The aim is a band gap of 0.910 eV for Ge4Se3S (Pm), within 0.009 eV, and the setting to vary is the biaxial strain in the (001) plane. Each run is an LDA calculation in GPAW 26.7.0. For the structures I relied on a prior relaxation with rev-vdW-DF2, a separate method from the one behind these numbers. For this question I work with the settings -1, 0, +1 and +2 % only, because those are the ones at which a run can be done.

Starting at 0 %, I find 0.697 eV. The result lies below the target, and a second run is needed to find the direction. At +1 % it comes out at 0.886 eV.

The last step went the right way but not far enough, so I go on to +2 %. This gives 0.908 eV. The result lies within the tolerance of the target, so I am done after three runs.